At what biaxial strain in its plane does MoO3 (single layer) reach an electron affinity of 6.35 eV, within 0.01 eV? To find out, I run calculations with HSE06@PBE in GPAW 26.7.0. The crystal structures had been relaxed with PBEsol before these calculations. The setup allows runs at 0, +0.5, +1 and +2 %, with no settings in between or beyond these.

The first run, at +0.5 %, gives 6.30 eV.

That is lower than wanted. A second run at +2 %, to find the direction, gives 6.16 eV.

From the last two runs, a linear estimate gives -0.04 %. The closest setting available is 0 %, and it gives 6.35 eV.

With this result inside the tolerance, the search is complete after three runs.

The table below lists all runs described above, in the order in which they were made.

| strain (%) | electron affinity (eV) |
|---|---|
| 0.5 | 6.30 |
| 2 | 6.16 |
| 0 | 6.35 |